What biaxial strain in the (001) plane brings the volume per atom of FeNi3 (Cu3Au type) to 10.639 Å³, within 0.020 Å³? This was settled by calculations with PBEsol, using VASP. The settings at which runs are possible are limited to 0, +1, +2 and +3 %.

First, a run at 0 % was made, giving 10.596 Å³. It is known that stretching a crystal usually gives it more volume. With the current value too low, the search was therefore moved to +2 %, where 10.768 Å³ was found.

The results at 0 % and +2 % lie on either side of the target. A run at +1 %, in between, gave 10.686 Å³. The search ended without a suitable setting. The results for 0 % and +1 %, which are neighbours among the available settings, enclose the target of 10.639 Å³, yet both lie outside the tolerance. 0 % comes closest, at 10.596 Å³, and linear interpolation between the two gives about +0.5 % for the target.

All runs described above are listed below in the order in which they were made.

| strain (%) | volume per atom (Å³) |
|---|---|
| 0 | 10.596 |
| 2 | 10.768 |
| 1 | 10.686 |